The task is to find the isotropic strain at which SiGe (CsCl type) has a volume per atom of 17.41 Å³, within 0.04 Å³, using PBEsol calculations in the unnamed plane-wave code. Not every setting is open to calculation. Runs can be carried out at -1.71, -0.94, 0, +1.79, +2.19, +3.4, +4.02 and +5.61 % only.

Starting at 0 %, the calculation gives 16.39 Å³. It is well established that a stretched lattice has more volume per atom. Given that the current value is too low, +1.79 % is the natural next choice, and it yields 17.28 Å³. Going by a straight line through the last two runs, the target should be near +2.05 %. The nearest setting, +2.19 %, produces 17.49 Å³. No available setting hits the target. Between the neighbouring settings +1.79 % and +2.19 %, the results bracket 17.41 Å³ without either being close enough. Of the pair, +2.19 % comes nearest, at 17.49 Å³. Drawing a straight line between the two results suggests the target would be met at about +2.04 %.